Matching a desired minimum optical phonon frequency within crystals with the wurtzite structure

Using GPAW at the PBE+D3(BJ) level, we calculate the minimum optical phonon frequency of 9 crystals with the wurtzite structure one at a time until a value of 29 cm⁻¹, within 2 cm⁻¹, is found. Each candidate is listed below together with its mean atomic mass, which is known beforehand.

| candidate | mean atomic mass (u) |
|---|---|
| CdSe | 95.69 |
| HgS | 116.33 |
| AlN | 20.49 |
| AlAs | 50.95 |
| HgSe | 139.78 |
| InAs | 94.87 |
| CdTe | 120.00 |
| CuI | 95.22 |
| CuCl | 49.50 |

For crystals with the wurtzite structure, earlier data suggest that the minimum optical phonon frequency is mostly lower where the mean atomic mass is higher, which is used to direct the search. For the first candidate, AlN, the calculated minimum optical phonon frequency is 235 cm⁻¹. The result is above the target, so HgSe, with a higher mean atomic mass of 139.78 u, is calculated next and gives 17 cm⁻¹. The last two results, joined by a straight line, point to a mean atomic mass of about 133.21 u. Among the candidates left, CdTe is nearest, with 120.00 u, and gives 24 cm⁻¹. From a linear estimate through the last two points, the target should lie at a mean atomic mass of approximately 105.87 u. We therefore calculate CdSe (95.69 u), the nearest remaining candidate, obtaining 30 cm⁻¹. The target is reproduced within the tolerance, and this crystal is accordingly selected.